### Searching crystals that contain barium for a wanted formation energy

Question for this entry: which of the 13 crystals that contain barium reaches a formation energy of -1.71 eV/atom (within 0.09 eV/atom)? Each candidate gets its own LDA calculation in SIESTA.

Earlier calculations give the following volumes per atom for the candidates:

```
candidate,volume per atom (Å³)
BaNaTi2O6 (P4/mmm),11.739
BaZr2SnO6 (P4/mmm),14.117
BaRh2B2 (I4/mmm),16.593
Ba2TiNbO6 (P4/mmm),12.825
Ba2BiSbO6 (R-3),15.405
BaSrZrHfO6 (Cm),13.726
BaSrHfTiO6 (F-43m),12.780
Ba2YTaF12 (C222),14.522
BaSrPb2O6 (Imm2),15.174
Ba2TiPbO6 (Fm-3m),13.772
Ba2MgWS6 (Fm-3m),21.949
Ba2Ca2Zn3HgO8 (P4/mmm),14.245
BaSbO3 (C2/m),14.968
```

Earlier results for crystals that contain barium show that those with a larger volume per atom mostly have a higher formation energy. I use this to choose the next candidate. Starting with BaRh2B2, I get a formation energy of -0.54 eV/atom. To bring the value down I chose BaSrZrHfO6, whose volume per atom of 13.726 Å³ is smaller. Its result is -3.85 eV/atom. By a straight line through the last two points, the target lies at a volume per atom of about 15.580 Å³. Of the candidates left, Ba2BiSbO6 is closest with 15.405 Å³. It gives -2.39 eV/atom. Stopping the search. By the guiding rule and what I have computed, the volume per atom of the crystal I am after should sit between 15.405 Å³ and 16.593 Å³. None of the remaining candidates lies there. Closest so far: Ba2BiSbO6, at -2.39 eV/atom.